Runs with HSE06@PBE in GPAW 26.7.0 were carried out on MgZnO2 (P3m1) to find the biaxial strain in the (10-10) plane that gives a minimum direct gap of 3.329 eV, within 0.020 eV. Relaxation of the crystal structures was carried out earlier with PBE. Runs are possible at -2, -1, 0, +1 and +2 % and at no other settings.

A first run was made at 0 %, giving 3.463 eV. A second run at +2 % was needed, because the value was too high and one run alone gives no direction. It yielded 3.301 eV. As the target is enclosed by the runs at 0 % and +2 %, the setting +1 % between them was chosen. It gave 3.382 eV. No available setting meets the tolerance. The results for the neighbouring settings +1 % and +2 % enclose the target of 3.329 eV, and the closer of the two is obtained with +2 %, at 3.301 eV. Linear interpolation between them places the target at about +1.7 %.